This search covers 14 crystals of space group P4/mmm that contain sulfur. The target is a density of 5.82 g/cm³, within 0.10 g/cm³, calculated with PBEsol in the unnamed plane-wave code for one candidate at a time. The mean atomic mass is already known for each candidate and is listed below.

```
candidate     mean atomic mass (u)
Sr6CSN2                         60
Cd2SO                           68
GeSnS2                          64
Sn2SeS                          87
Sr6GeSN2                        66
CrHgPb2S4                       99
Sn2Pb2TeSe2S                   121
CaSn3Se2S2                      77
KBiS2                           78
Mg5ZnS6                         32
Sr6SiSN2                        61
CdHgTeS                        118
SnSF2                           47
Sn3PbSeS3                       92
```

For crystals of space group P4/mmm that contain sulfur, previous results indicate that the density is mostly higher where the mean atomic mass is higher. Candidates are chosen accordingly.

For the first candidate, GeSnS2, the density is found to be 4.94 g/cm³. The value lies below the target. The next candidate has a higher mean atomic mass: KBiS2, at 78 u, which gives 5.20 g/cm³. Drawing a straight line through the two latest results gives a mean atomic mass of about 111 u. CdHgTeS, with 118 u, is closest among those left and yields 8.26 g/cm³. A linear estimate places the target at a mean atomic mass of about 86 u. Among the remaining candidates, Sn2SeS is nearest with 87 u, and its result is 5.77 g/cm³. The crystal therefore meets the requirement, and the search stops after four runs.